For Nb (bcc), the share of Nb replaced by W is sought at which the Young's modulus equals 56.5 GPa within a tolerance of 10.0 GPa. The calculations use PET-OMAD-S in UPET. At settings other than 0, 25, 50, 75 and 100 %, no runs could be done.

The first run, at 50 %, gives 171.7 GPa. The value lies above the target. To establish the direction of change, a further run is made at 100 %, which yields 314.4 GPa.

Drawing a straight line through the two most recent results gives an estimate of about 10 %. At the nearest available setting, 0 %, the value is 63.4 GPa. This result is close enough to the target of 56.5 GPa, so the search stops here, after three runs in total.

The runs described above are listed below in the order in which they were carried out.

```
share replaced (%)  Young's modulus (GPa)
50                                  171.7
100                                 314.4
0                                    63.4
```